GaAlN2 (P-4m2): finding the shear strain between [110] and [001] that gives the wanted mean nearest-neighbour distance

For GaAlN2 (P-4m2), which shear strain between [110] and [001] gives a mean nearest-neighbour distance of 1.897 Å? A result within 0.001 Å counts. We find out with PBEsol in VASP. The calculations can be done at 0, +1.5, +3 and +4.5 %. No other settings are available.

The first try is at 0 %, and it gives 1.908 Å. The first run sat at one end of the settings, and the value was too high. There is nowhere to go but the other way. So the next run uses +3 %, which gives 1.901 Å. From the last two runs, a linear estimate puts the target at about +4.7 %. We take +4.5 %, the closest available. It gives 1.897 Å. Good, that is within the tolerance. No more runs are needed.